## Finding the biaxial strain in the (001) plane at which Al2GaInN4 (Cm) reaches a target in-plane stress

The task is to find the biaxial strain in the (001) plane at which Al2GaInN4 (Cm) has an in-plane stress of 4.438 GPa, to within 0.500 GPa. Each run uses PET-OMAD-S+D3(BJ) in UPET. Runs can only be done at -1.6, -0.8, +0.8 and +1.6 %. Nothing in between is available.

The search begins at -1.6 %, with a result of -5.190 GPa.

The value so far is too low. Since more stretching needs more tensile stress, the next run moves to -0.8 %, which gives -2.538 GPa.

The linear estimate from the last two runs puts the target near +1.30 %. We run at +1.6 %, the closest setting, and obtain 4.772 GPa.

This meets the tolerance, which ends the search after three runs.

All runs from this section appear below in the order of calculation.

```
strain (%)  in-plane stress (GPa)
-1.6                       -5.190
-0.8                       -2.538
1.6                         4.772
```